Task: among 11 crystals that contain boron, find one with a formation energy of -0.66 eV/atom, within 0.04 eV/atom. The formation energy is calculated one candidate at a time with SCAN in VASP.

For all candidates, the mean atomic mass is available beforehand:

```
candidate  structure  mean atomic mass (u)
B2O3          Cmc2_1                 13.92
NiB             Cmcm                 34.75
GaBN2            R3m                 27.14
AlBAsN           R3m                 31.68
VB2           P6/mmm                 24.19
MoB2          P6/mmm                 39.19
ZrB2          P6/mmm                 37.61
Al2BAsP2       I-4m2                 33.61
InBAsP        Pmn2_1                 57.88
B5Sb2P3          R3m                 39.05
B5As4P           R3m                 38.47
```

Earlier results for crystals that contain boron show that a higher mean atomic mass mostly goes with a higher formation energy. This guides the choice.

1. First up: InBAsP. Result: -0.07 eV/atom.
2. The last result is above the target, so the search moves to a lower mean atomic mass. MoB2, with 39.19 u, gives -0.23 eV/atom.
3. Too high. A crystal with a lower mean atomic mass comes next: Al2BAsP2, at 33.61 u. It gives -0.34 eV/atom.
4. Joining the last two results by a straight line points to a mean atomic mass of roughly 17.38 u. B2O3 lies nearest with 13.92 u and yields -2.62 eV/atom.
5. The last two points suggest, on a straight line, a mean atomic mass of about 30.85 u. With 31.68 u, AlBAsN is the closest remaining choice, giving -0.72 eV/atom.

The search ends without a match. Judging by the results so far and the rule behind the search, the wanted crystal should have a mean atomic mass between 31.68 u and 33.61 u. None of the untried candidates falls in that range. The closest result was that of AlBAsN, at -0.72 eV/atom.